This search concerns 12 crystals that contain gallium, of which one with a band gap within 0.20 eV of 5.91 eV is to be found. Each candidate is evaluated separately in the unnamed code with HSE06. The geometries were taken from an earlier relaxation with PBEsol.

Known values of the mean atomic mass for all candidates are given in the following table.

| candidate | mean atomic mass (u) |
|---|---|
| AlGaAsP (Pc) | 51 |
| Ga2O3 (R-3c) | 37 |
| YSc2Ga2N5 (R-3m) | 39 |
| Ga2AsN (P3m1) | 57 |
| ZnAlGaO4 (R3m) | 32 |
| GaInO3 (R3c) | 47 |
| GaMo4Se8 (F-43m) | 83 |
| GaIn5N6 (P3m1) | 61 |
| AlGaO3 (R-3) | 29 |
| Ga5SbAs3P (R3m) | 73 |
| Y3ScGa4In4N12 (P3m1) | 51 |
| GaGeSbTe4 (I-4m2) | 111 |

In earlier results for crystals that contain gallium, the mean atomic mass and the band gap mostly move in opposite directions: a higher mean atomic mass goes with a smaller band gap. This trend is used in selecting the next candidate.

1. The search begins with YSc2Ga2N5, giving 2.06 eV.
2. Being below the target, the result points to a lower mean atomic mass. For AlGaO3 (mean atomic mass 29 u), the calculation gave 5.95 eV.

This is within the tolerance of the target, so this crystal is the one sought, and the search was ended after two runs.